Search among crystals that contain tellurium for a wanted volume per atom

Of 11 crystals that contain tellurium, which reaches a volume per atom of 30.30 Å³ (tolerance 0.40 Å³)? Each candidate is calculated in turn with LDA in VASP 6.6.1.

The mean atomic mass is already known for each candidate:

```
candidate	structure	mean atomic mass (u)
Ba2YGaTe5	Cmc2_1	119.0
Zn3TeS2	P3m1	64.6
Sc2GeTe3S	Imm2	82.5
ZnCdHgTe3	Imm2	126.9
YBiTeO2	I4mm	91.5
Ga5SbTe5Se4	Cm	95.0
MgCd3Te2Se2	P3m1	96.8
Cd3HgTe3Se	R3m	124.9
TaTe2	P6_3/mmc	145.4
Cd2TeSe	P3m1	107.8
NaLiZn3Te4	F-43m	81.8
```

Guide for the search: in crystals that contain tellurium, earlier results pair a higher mean atomic mass mostly with a larger volume per atom.

Starting with Ga5SbTe5Se4, the volume per atom comes out as 26.07 Å³. Since the value is below the target, Ba2YGaTe5 follows, with its higher mean atomic mass of 119.0 u. It gives 33.41 Å³. The last two results, joined by a straight line, place the target near a mean atomic mass of 108.8 u. Of the remaining candidates, Cd2TeSe (107.8 u) is closest. Result 30.17 Å³. That matches the target within tolerance. The search ends with this crystal.